We want the pressure at which Ba2SrZr2SnO9 (P3m1) has a mean nearest-neighbour distance of 2.2630 Å. A deviation of up to 0.0030 Å is acceptable. The calculations use PBE in VASP. Runs are possible only at the settings 0, 4, 8, 12 and 16 GPa.

The first run is at 12 GPa. It gives 2.2116 Å. We have a value that is too low. It is known that pressure usually brings the atoms closer together. That points the search toward 8 GPa. With 8 GPa we obtain 2.2270 Å. The linear estimate is -1.4 GPa. Of the available settings, 0 GPa is nearest. It yields 2.2615 Å. The tolerance is met. The search took three runs.